For ZrTiPb2O6 (Amm2), the biaxial strain in the (001) plane is to be found at which the volume per atom equals 14.06 Å³ within 0.04 Å³. To this end, a series of calculations is performed in VASP with PBEsol. Runs were possible at 0, +1.5, +3 and +4.5 % only, and the discussion below is confined to these settings.

At 0 %, the initial calculation yields a value of 13.59 Å³.

At +3 %, the calculation gives 14.06 Å³. This setting was selected because the preceding value was too low and because stretching a crystal usually gives it more volume.

As this value is within the tolerance of the target, the search is concluded, having required two runs in total.